Which of these 11 crystals of space group R-3 that contain oxygen has a transverse speed of sound of 2.4 km/s, within 0.1 km/s? We calculate the transverse speed of sound one candidate at a time with SevenNet-l3i5 in SevenNet. For each candidate, the mean nearest-neighbour distance is known from calculations done before. The values are:

| candidate | mean nearest-neighbour distance (Å) |
|---|---|
| Y2CdSiO6 | 1.96 |
| ScAlO3 | 1.94 |
| W3SeO12 | 1.88 |
| LiBiO3 | 2.12 |
| La2ScAlO6 | 2.05 |
| Lu2ScAlO6 | 2.00 |
| Na2TaSbO6 | 2.07 |
| ZnIn2SnO6 | 2.11 |
| ZnIn2GeO6 | 1.99 |
| ZnIn2SiO6 | 1.91 |
| La2YAlO6 | 2.07 |

Previous calculations on crystals of space group R-3 that contain oxygen show a pattern: where the mean nearest-neighbour distance is larger, the transverse speed of sound is mostly lower. This steers our choice.

First up is Na2TaSbO6, with a transverse speed of sound of 3.5 km/s.

The result is above the target, so the next pick has a larger mean nearest-neighbour distance. That is LiBiO3, with 2.12 Å, and it gives 1.6 km/s.

A straight line through the last two results puts the target at a mean nearest-neighbour distance of about 2.10 Å. Of the candidates left, ZnIn2SnO6 comes closest, with 2.11 Å, and it gives 2.8 km/s.

Here is where things stand: no remaining candidate has a mean nearest-neighbour distance between 2.11 Å and 2.12 Å, which is the window the results and the search rule point to. The nearest value we found was 2.8 km/s, for ZnIn2SnO6. That closes the search.